Question: at which biaxial strain in the (0001) plane does the mean nearest-neighbour distance of Ge5Sn3 (P3m1) reach 2.600 Å, within 0.001 Å? The answer is obtained from PBE calculations in CP2K. Calculations are available only at -1, -0.5, 0, +0.5 and +1 %.

Run 1: 0 %, result 2.589 Å.

The result is too low. The next setting, +1 %, was taken on the side indicated by the fact that stretching a crystal usually moves its atoms apart. It gave 2.600 Å. The deviation from the target 2.600 Å is within the tolerance, so the search stops here.